# Density among crystals of space group I4mm that contain arsenic

Among 9 crystals of space group I4mm that contain arsenic, one is sought whose density equals 3.39 g/cm³, to within 0.20 g/cm³. Candidates are calculated one after another with r2SCAN, using VASP. The candidates and their known values of the mean atomic mass are presented in the following table.

| candidate | mean atomic mass (u) |
|---|---|
| SrPd2SbAs | 99.43 |
| Ca4BiAs | 74.04 |
| Rb2KAsCl5F | 48.12 |
| Ca4SnAs | 58.99 |
| SrPd2BiAs | 116.87 |
| SrPd2GeAs | 89.60 |
| Ca4SbAs | 59.50 |
| LaPd2AsP | 91.53 |
| AlIn6As2P5 | 72.90 |

For crystals of space group I4mm that contain arsenic, the mean atomic mass and the density have been found to rise together in most cases, which informs the selection of the next candidate. The first calculation concerns Rb2KAsCl5F and yields a density of 2.72 g/cm³. The value lies below the target. The next candidate is therefore Ca4SnAs, with a higher mean atomic mass of 58.99 u, and its calculation yields 3.29 g/cm³. This crystal is therefore the one sought, and the search concludes.